## Selection of films with (110) faces with a given electron affinity

We search 8 films with (110) faces for an electron affinity of 4.56 eV, within 0.07 eV, calculating one candidate at a time with PBE in Quantum ESPRESSO 7.5.

The band gap of each candidate, known from earlier calculations, is listed below.

```
candidate     crystal structure    film  band gap (eV)
CdO(110)            zinc blende  10.9 Å           0.47
Na2HgO2(110)             I4/mmm   9.8 Å           1.91
RbAu(110)             CsCl type  17.8 Å           0.73
AlCuS2(110)               I-42d   7.5 Å           1.79
LiCdAs(110)        half-Heusler   8.9 Å           0.51
AlSb(110)           zinc blende  17.6 Å           0.72
LiI(110)              rock salt   6.4 Å           3.20
GaSb(110)           zinc blende   8.8 Å           0.52
```

Since earlier results for films with (110) faces mostly pair a larger band gap with a smaller electron affinity, the candidates are chosen accordingly. For the first candidate, RbAu(110), the electron affinity comes out as 2.77 eV. The value is too low, so we turn to LiCdAs(110), whose band gap is smaller at 0.51 eV. Its result is 3.69 eV. Being below the target, this calls for a smaller band gap. CdO(110), at 0.47 eV, gives 5.22 eV. The search produced no match. Its rule and the results obtained narrow the required band gap to between 0.47 eV and 0.51 eV, and no candidate still untested lies in that range. Of the crystals computed, CdO(110) gave the closest value, 5.22 eV.